Target: an effective hole mass of 0.707 mₑ, within 0.020 mₑ, for one of 8 crystals of three elements. Calculations are done one at a time with vdW-DF3-opt1 in Quantum ESPRESSO 7.5. All calculations start from structures relaxed with HSE06.

Listed here: band gap for every candidate, taken from earlier calculations.

| candidate | structure | band gap (eV) |
|---|---|---|
| MgCdSe2 | P-4m2 | 1.376 |
| SiC3N4 | Pm | 1.516 |
| Si3CN4 | Pm | 0.969 |
| MgTiO3 | R3c | 3.590 |
| MgCd4Te5 | R3m | 0.743 |
| SiCN2 | Pmn2_1 | 1.586 |
| MgCd3Se4 | P-43m | 0.918 |
| Mg3CdSe4 | P-43m | 1.914 |

Guide for the choice: in earlier results for crystals of three elements, band gap and effective hole mass mostly rise together.

Beginning with Si3CN4 gives 0.595 mₑ. To bring the value up, SiC3N4 is chosen (band gap 1.516 eV, larger). Result: 0.710 mₑ. This crystal fits the target, and the search ends after two runs.